The question was at which biaxial strain in the (10-10) plane the density of ZrHf3N4 (R-3m) would reach 11.84 g/cm³, within 0.02 g/cm³. Calculations with SevenNet-l3i5 in SevenNet were used to answer it. No settings other than 0, +1, +2 and +3 % could be used for the runs.

The value obtained in the first run, at +3 %, was 11.59 g/cm³.

The current result was too low. As stretching a crystal usually lowers its density, the setting was moved to +1 %, where the value came out at 11.85 g/cm³.

The result was therefore close enough to the target of 11.84 g/cm³, and no further runs were made.